**Searching among crystals that contain niobium for a prescribed density**

The question is which of 9 crystals that contain niobium has a density of 12.1 g/cm³, to within 0.1 g/cm³. The density is calculated for one candidate at a time with GPAW at the rSCAN level. The candidates, together with their mean atomic mass, already known, are set out below.

| candidate | structure | mean atomic mass (u) |
|---|---|---|
| NbAlRu2 | Heusler | 80.51 |
| NbN | rock salt | 53.46 |
| NbWMo2 | Heusler | 117.16 |
| KNbO3 | Amm2 | 36.00 |
| NbAs | WC type | 83.91 |
| TiNbW2O8 | Pmmm | 53.04 |
| TaNbAsP | Imm2 | 94.94 |
| LaScTaNbO8 | I-4 | 48.81 |
| TiNbRu2 | Heusler | 85.73 |

For crystals that contain niobium, previous results indicate that the density tends to be higher when the mean atomic mass is higher. This tendency informs which candidate is tried.

1. Starting with TaNbAsP, one obtains a density of 9.5 g/cm³.
2. As the result falls short of the target, the next candidate should have a higher mean atomic mass. NbWMo2, with 117.16 u, yields 12.1 g/cm³.

The result agrees with the target of 12.1 g/cm³ to within the tolerance, so this crystal is the one required.